### Screening crystals that contain molybdenum for a given formation energy

Which of the 17 crystals that contain molybdenum has a formation energy of −1.7112 eV/atom, to within 0.1000 eV/atom? Calculations with LDA in SIESTA answer this, taking one candidate at a time. Known mean nearest-neighbour distance of the candidates (earlier calculations):

| candidate | structure | mean nearest-neighbour distance (Å) |
|---|---|---|
| TaMoO4 | P2_1/c | 2.0014 |
| ReW2MoTe8 | Pm | 2.7247 |
| ZrTa2Nb2MoN6 | P-6 | 2.0609 |
| Mo2Te3Se | Imm2 | 2.6568 |
| TaMo3Te3Se5 | Pm | 2.5868 |
| WMoN2 | Pmm2 | 2.1519 |
| VMoN2 | P-3m1 | 2.0714 |
| Mo3P2C | R32 | 2.3243 |
| CaMoO4 | I4_1/a | 1.8809 |
| MoPbSe4 | P3m1 | 2.7297 |
| Mo2TeS3 | Imm2 | 2.4414 |
| NbMoN | P3m1 | 2.1054 |
| WMoTe3S | Imm2 | 2.6083 |
| ZrHfTiMoO8 | P2 | 1.9701 |
| Mo8TeSe3 | P3m1 | 2.5582 |
| W3Mo | Cu3Au type | 2.8036 |
| TiMoGe | R3m | 2.5410 |

The choice is guided by earlier results for crystals that contain molybdenum, in which a larger mean nearest-neighbour distance was mostly accompanied by a higher formation energy.

ZrHfTiMoO8 is calculated first. Its formation energy is −3.3580 eV/atom.

The value is below the target, which calls for a larger mean nearest-neighbour distance. Mo3P2C, at 2.3243 Å, gives −0.4208 eV/atom.

A straight line through the last two results puts the target at a mean nearest-neighbour distance of about 2.1687 Å. Of the crystals left, WMoN2 comes nearest, with 2.1519 Å, and gives −0.8637 eV/atom.

The result exceeds the target. The next candidate has a smaller mean nearest-neighbour distance: TaMoO4 (2.0014 Å), giving −2.6321 eV/atom.

From a straight line through the two latest results, the mean nearest-neighbour distance sought is about 2.0798 Å, so VMoN2, whose mean nearest-neighbour distance of 2.0714 Å is nearest among those remaining, is calculated next. It gives −1.4150 eV/atom.

A linear estimate gives about 2.0544 Å for the mean nearest-neighbour distance required. Among the candidates not yet calculated, ZrTa2Nb2MoN6 is closest at 2.0609 Å. Its result is −1.7142 eV/atom.

This crystal is the one sought, and the search ends after six runs.